At which biaxial strain in the (0001) plane does the minimum direct gap of GeBi4Te7 (P-3m1) come to 0.72 eV, within 0.01 eV? We answer this with GLLB-SC calculations in GPAW 26.7.0. All calculations use structures relaxed with rev-vdW-DF2. Only the settings -1, -0.5, 0, +0.5 and +1 % are available for runs.

The first run, at 0 %, gives 0.80 eV. Too high. One point gives no direction, so the second run is at -0.5 %, giving 0.84 eV. By a straight line through the last two points, the target lies near +1.00 %. At +1 %, the closest available, the result is 0.71 eV. With 0.71 eV at +1 %, the target is met after three runs.